# Candidates for a target density among crystals of space group C2/m that contain copper

Target: a density of 9.21 g/cm³, within 0.20 g/cm³, among 11 crystals of space group C2/m that contain copper. Each candidate is calculated separately with PBEsol in GPAW 26.7.0.

Candidates and their known mean atomic mass:

```json
[
  {"candidate": "Cu3BiSe4", "mean atomic mass (u)": 89.4},
  {"candidate": "ZnCuS2", "mean atomic mass (u)": 48.3},
  {"candidate": "In2CuSn", "mean atomic mass (u)": 103.0},
  {"candidate": "TaCu", "mean atomic mass (u)": 122.2},
  {"candidate": "RbCu3S2", "mean atomic mass (u)": 56.7},
  {"candidate": "ScInCu2O4", "mean atomic mass (u)": 43.9},
  {"candidate": "CoCu", "mean atomic mass (u)": 61.2},
  {"candidate": "NiCu3Ag2", "mean atomic mass (u)": 77.5},
  {"candidate": "Co3Cu2", "mean atomic mass (u)": 60.8},
  {"candidate": "ZnCuO2", "mean atomic mass (u)": 40.2},
  {"candidate": "Y2InCu3O6", "mean atomic mass (u)": 48.3}
]
```

Among crystals of space group C2/m that contain copper, a higher mean atomic mass mostly goes with a higher density, according to earlier results. The choice of the next candidate follows this trend.

Run 1: ZnCuO2, density 7.06 g/cm³. This is too low, so a crystal with a higher mean atomic mass is next: CoCu, with a mean atomic mass of 61.2 u. It gives 9.29 g/cm³. With a deviation from 9.21 g/cm³ inside the tolerance, this crystal is the one sought.